**Finding the pressure that gives AgInTe2 (I-42d) a desired lattice parameter c**

Calculations with r2SCAN in VASP are used to determine the pressure at which AgInTe2 (I-42d) reaches a lattice parameter c of 12.65 Å, allowing a deviation of 0.02 Å. Calculations are available only at 0, 1, 2, 3 and 4 GPa, so the answer can be given only in terms of these settings.

At 0 GPa, the initial run produces 12.84 Å.

The value obtained so far is too high, and since pressure usually shortens the lattice parameters, the next run was placed at 2 GPa, which gave 12.66 Å. Since this agrees with the target of 12.65 Å within the tolerance, no further runs are needed.